The question for GeO2 (Pbcn) is at which biaxial strain in the (001) plane its mean nearest-neighbour distance reaches 1.8461 Å, within 0.0010 Å. We answer it with rigid-ion Morse calculations in LAMMPS. We cannot choose the setting freely, because runs are possible only at -1.5, -0.75, 0, +0.75 and +1.5 %.

A first calculation at +0.75 % yields 1.8526 Å. As stretching a crystal usually moves its atoms apart, and the present value is too high, the search moves towards -0.75 %. With this setting we obtain 1.8430 Å. A linear estimate based on the last two runs places the target at roughly -0.27 %. At 0 %, the closest setting we can use, the result is 1.8484 Å. No setting meets the tolerance. The target of 1.8461 Å falls between the results for the neighbouring settings -0.75 % and 0 %, and there is no setting between these two to try. Of the two, 0 % comes closer, giving 1.8484 Å. Interpolating linearly, we would expect the target near -0.32 %.